At which strain along [100] under uniaxial stress does BaSn2PbO6 (P4/mmm) have a transverse strain of 0.12 %, to within 0.02 %? Calculations with SevenNet-l3i5 in SevenNet are used to answer this. The available settings are -1, -0.5, +0.5 and +1 %, and runs at settings in between are not possible.

The first run, at +1 %, gives −0.24 %. Our value at this stage is too low, and a crystal that is stretched in one direction usually shrinks across it. The next setting is therefore −0.5 %, with a result of 0.12 %. Here the result falls within the tolerance around the target 0.12 %, and the search ends.